Searching crystals that contain tellurium for a chosen minimum optical phonon frequency

Using PBE in Quantum ESPRESSO 7.5, we calculate the minimum optical phonon frequency of 13 crystals that contain tellurium one at a time until one reaches 23.3 cm⁻¹, within 2.0 cm⁻¹.

The table lists the mean atomic mass of each candidate, which we already know.

| candidate | mean atomic mass (u) |
|---|---|
| Li2Be2TeC (P4mm) | 28.59 |
| MgZnCdTe3 (P3m1) | 97.48 |
| Mg2Cd2TeSe3 (Cm) | 79.74 |
| Cd2TeSe (P-4m2) | 107.85 |
| MgZn3Te4 (Pmm2) | 91.36 |
| Al2CdTe4 (spinel) | 96.68 |
| Li2Te (antifluorite) | 47.16 |
| ZnHg2Te3 (C2) | 141.56 |
| MgCd2Te3 (P3m1) | 105.32 |
| LaAgTeO (P3m1) | 97.59 |
| Hg2TeSe (P-4m2) | 151.94 |
| La2CdP2Te (P-6m2) | 96.63 |
| SrLi3GaTe4 (P-43m) | 76.51 |

Earlier results on crystals that contain tellurium point to a trend: where the mean atomic mass is higher, the minimum optical phonon frequency is mostly lower. This trend guides the choice.

1. We start with SrLi3GaTe4, whose minimum optical phonon frequency comes out at 44.5 cm⁻¹.
2. Since the value lies above the target, we move to a higher mean atomic mass and take MgZn3Te4, at 91.36 u. It yields 45.0 cm⁻¹.
3. MgZn3Te4 goes the wrong way. The rule of thumb fails here, and other factors besides the mean atomic mass matter. We need a lower value, so we choose MgCd2Te3, with a higher mean atomic mass of 105.32 u. Its result is 27.4 cm⁻¹.
4. Linear estimate: a mean atomic mass of about 108.57 u. Among the remaining crystals, Cd2TeSe (107.85 u) comes nearest, and its result is 37.6 cm⁻¹.
5. Contrary to the rule of thumb, Cd2TeSe takes us further from the target. Clearly, the mean atomic mass is not all that counts. We need a lower value, so we choose ZnHg2Te3, with a higher mean atomic mass of 141.56 u. Its result is 22.4 cm⁻¹.

We find our crystal in ZnHg2Te3, with 22.4 cm⁻¹, after five runs.